### Screening crystals that contain arsenic by mean nearest-neighbour distance

Among 9 crystals that contain arsenic, we look for one with a mean nearest-neighbour distance of 2.4465 Å ± 0.0100 Å. Candidates are calculated one by one with PET-OMat-S in UPET 0.3.1. Each candidate's mean atomic mass, known in advance, is given below.

| candidate | structure | mean atomic mass (u) |
|---|---|---|
| Ga2AsN | Pmn2_1 | 57.1 |
| AlIn7As8 | P-42m | 89.4 |
| Al5GaIn2As8 | Imm2 | 64.6 |
| RuSbAs | Pmn2_1 | 99.3 |
| GaIn2As2P | Immm | 80.0 |
| Ga4SbAs2P3 | R3m | 64.3 |
| In5AsP3N | Cc | 75.6 |
| GaIn2Sb2As | P3m1 | 103.0 |
| Zr4As4C | I4/mmm | 75.2 |

The choice uses a trend from earlier results for crystals that contain arsenic: where the mean atomic mass is higher, the mean nearest-neighbour distance is mostly larger.

1. Al5GaIn2As8 is calculated first and gives 2.5028 Å.
2. The value exceeds the target, so the choice moves to a lower mean atomic mass. Ga2AsN (57.1 u) gives 2.0952 Å.
3. By a straight line through the last two points, the target lies near a mean atomic mass of 63.6 u. Ga4SbAs2P3, with 64.3 u, comes closest and gives 2.4459 Å.

The search is over: this is the crystal sought. Total: three runs.